Finding the biaxial strain in the (001) plane that gives RbSr3AsSe2 (P4/mmm) a target volume per atom

Goal of this workflow: a volume per atom of 36.4 Å³ (within 0.1 Å³) for RbSr3AsSe2 (P4/mmm), reached by adjusting the biaxial strain in the (001) plane. Each run is an r2SCAN calculation in GPAW. The settings available for a run are -3, -2, -1 and 0 %, and nothing in between.

The first run, at 0 %, gives 37.0 Å³. We know that stretching a crystal usually gives it more volume. With the current value too high, the workflow steps to -2 % and obtains 35.7 Å³. Going by a straight line through the two latest results, the target should be at roughly -0.9 %. So we take -1 %, the nearest available, and obtain 36.4 Å³. This meets the target within the tolerance. The search took three runs in total.